### A step-by-step screen of crystals of space group I-42d for a wanted formation energy

Here we search among 11 crystals of space group I-42d for a crystal with a formation energy of -0.415 eV/atom, give or take 0.070 eV/atom. Each candidate is calculated separately with MACE-MPA-0 in MACE.

Earlier calculations have already provided the mean nearest-neighbour distance for every candidate, as shown in the table below.

| candidate | mean nearest-neighbour distance (Å) |
|---|---|
| TiZnN2 | 1.9677 |
| AlAgS2 | 2.3554 |
| Ge2SiN4 | 1.7882 |
| CO2 | 1.4070 |
| LiBO2 | 1.6185 |
| SiSn3 | 2.8323 |
| BaGeH2O4 | 1.4894 |
| Mg2SO | 2.1252 |
| MgSnN2 | 2.0999 |
| Cd2GeO4 | 1.9137 |
| ZnSnP2 | 2.4426 |

We can let earlier results guide the search. Among crystals of space group I-42d, those with a larger mean nearest-neighbour distance have mostly also shown a higher formation energy.

1. The first candidate is CO2, and the calculation gives a formation energy of -1.082 eV/atom.
2. This is too low, so we next try a crystal with a larger mean nearest-neighbour distance: Ge2SiN4, whose mean nearest-neighbour distance is 1.7882 Å. It gives -0.366 eV/atom.

That is close enough to -0.415 eV/atom, which makes this crystal the one we wanted. We needed two runs to find it.